The goal is a band gap of 2.472 eV, within 0.100 eV, found among 10 crystals of space group P2_1/m. The band gap of each candidate is calculated in turn with HSE06@PBE in GPAW. Relaxation of the structures was done separately, with PBEsol.

The table below gives the mean atomic mass of each candidate, which is known beforehand.

| candidate | mean atomic mass (u) |
|---|---|
| Cs2HfS3 | 90.1 |
| Ge2SnN4 | 45.7 |
| Ag3SnP7 | 59.9 |
| MgGeO2 | 32.2 |
| YCdBrO2 | 62.6 |
| RbHS | 39.5 |
| KHS | 24.1 |
| Y2Si2O7 | 31.5 |
| NaHS | 18.7 |
| SrSO3 | 33.5 |

The choice is guided by earlier results for crystals of space group P2_1/m. There, crystals with a higher mean atomic mass mostly had a smaller band gap.

The first candidate is Ag3SnP7. Its band gap comes out at 1.058 eV. The value falls short, so we pick RbHS, with a lower mean atomic mass of 39.5 u. Its result is 4.254 eV. By a linear estimate, the target needs a mean atomic mass of about 50.9 u. Among the remaining crystals, Ge2SnN4 is closest at 45.7 u. Its result is 2.514 eV. This is the one. No further candidates are needed.